The question is which of 14 crystals that contain mercury has a maximum zone-centre phonon frequency without LO shift of 310.7 cm⁻¹, within 10.0 cm⁻¹. To answer it, the maximum zone-centre phonon frequency without LO shift is calculated with PET-OMat-S in UPET 0.3.1, one candidate after the other. Each candidate is listed here with its mean atomic mass, which needs no new calculation.

\begin{tabular}{lr}
\hline
candidate & mean atomic mass (u) \\
\hline
MgHgS2 (R3m) & 72 \\
Hg3TeS2 (I-4m2) & 132 \\
MgHgO2 (P3m1) & 64 \\
HgPbS2 (P-4m2) & 118 \\
Zn2HgTe2Se (P3m1) & 111 \\
Mg3HgTe3S (P3m1) & 86 \\
Zn3Hg5SeS7 (P3m1) & 94 \\
KCo2Hg9 (P6/mmm) & 164 \\
Hg8SeS7 (P3m1) & 119 \\
Mg3Hg3Te5Se (P3m1) & 116 \\
MgCu3HgS5 (R3m) & 58 \\
Hg3As2 (Pn-3m) & 150 \\
HgPb2Te2Se (P-3m1) & 158 \\
Hg2AsCl (R3m) & 128 \\
\hline
\end{tabular}

The choice here is guided by earlier results for crystals that contain mercury: a higher mean atomic mass mostly comes with a lower maximum zone-centre phonon frequency without LO shift.

The search begins with HgPb2Te2Se. Its maximum zone-centre phonon frequency without LO shift is 120.8 cm⁻¹. To bring the value up, the search moves to a lower mean atomic mass. With 94 u, Zn3Hg5SeS7 is chosen, and it gives 304.4 cm⁻¹. With this result, the search has found its crystal after two runs.